**The density of Si3GeC4 (P3m1) as a function of strain along [0001] under uniaxial stress**

Calculations with PET-OMat-S+D3(BJ) in UPET 0.3.1 are used to answer one question: at which strain along [0001] under uniaxial stress does Si3GeC4 (P3m1) reach a density of 4.04 g/cm³, within 0.01 g/cm³? The available settings are limited to -1.5, -0.75, 0, +0.75 and +1.5 %. Other settings cannot be computed.

We start at 0 %. The result is 3.99 g/cm³. Here the result is too low. Since stretching a crystal usually lowers its density, we can tell where to look rather than guess. The next run uses -1.5 %, and it yields 4.04 g/cm³. That value is near enough to the target, so we stop after two runs.